The task is to find, among 11 crystals that contain tellurium, a crystal whose volume per atom is 27.5 Å³ within 0.4 Å³. The calculations use PBEsol in GPAW 26.7.0. They are done one candidate at a time.

For each candidate, the mean atomic mass is already known:

| candidate | mean atomic mass (u) |
|---|---|
| NaSc2AgTe4 (P4/mmm) | 91.40 |
| GaAuTeS (Aem2) | 106.59 |
| Ge2SnTe3 (P-3m1) | 107.80 |
| Zn2HgTeS2 (P3m1) | 87.18 |
| HgTe (P3_221) | 164.09 |
| Ca2WTeO8 (I-4) | 43.30 |
| Be2HgTe2S (P3m1) | 84.31 |
| CdCu2SnTeSe3 (Cm) | 90.34 |
| Li2SnTe3 (Cm) | 85.90 |
| MgPb5Te3Se3 (P3m1) | 140.00 |
| Zn4TeS3 (Cm) | 60.66 |

Among crystals that contain tellurium, a higher mean atomic mass mostly goes with a larger volume per atom. Earlier results show this. It guides which candidate to try next. We start with MgPb5Te3Se3. The result is 37.9 Å³. We are above the target. We pick a crystal with a lower mean atomic mass. That is Be2HgTe2S, with 84.31 u, and it gives 23.0 Å³. Drawing a straight line through the last two results gives about 101.13 u for the mean atomic mass. Of those left, GaAuTeS (106.59 u) is nearest: 25.3 Å³. Too low. The next choice is Ge2SnTe3, whose mean atomic mass is higher, at 107.80 u. Its result is 27.3 Å³. That crystal meets the target of 27.5 Å³. The search ends after four runs.